## Searching crystals that contain tungsten for a target product of resistivity and mean free path

The aim was to find, among 13 crystals that contain tungsten, a crystal with a product of resistivity and mean free path of 4.9 ×10⁻¹⁶ Ω m² within 0.5 ×10⁻¹⁶ Ω m². Calculations used PBE in VASP, one candidate after another.

The table below lists the Fermi velocity of each candidate from earlier calculations.

```
candidate          mean Fermi velocity (×10⁵ m/s)
Al2NiW (Heusler)                             3.90
Re2W (I4/mmm)                                6.31
ZrWGe (P3m1)                                 3.59
WMoN (R3m)                                   3.88
Mn2AlW (Heusler)                             2.31
Co2RhW (P4/mmm)                              2.93
VWC2 (P-6m2)                                 4.60
ZrWN (P3m1)                                  6.07
TiW2 (I4/mmm)                                4.23
CoW3 (Cu3Au type)                            4.53
TiWC (P3m1)                                  2.19
VWCN (R3m)                                   4.44
TiPtRuW (P4mm)                               3.25
```

For crystals that contain tungsten, earlier results show that the product of resistivity and mean free path is mostly smaller where the Fermi velocity is higher. The search made use of this.

We began with ZrWN, which gives 13.5 ×10⁻¹⁶ Ω m². The value is too high. The next candidate, Re2W, has a higher Fermi velocity of 6.31 ×10⁵ m/s and gives 4.9 ×10⁻¹⁶ Ω m². The result lies within the tolerance. This crystal is the one sought for a target of 4.9 ×10⁻¹⁶ Ω m², found after two runs.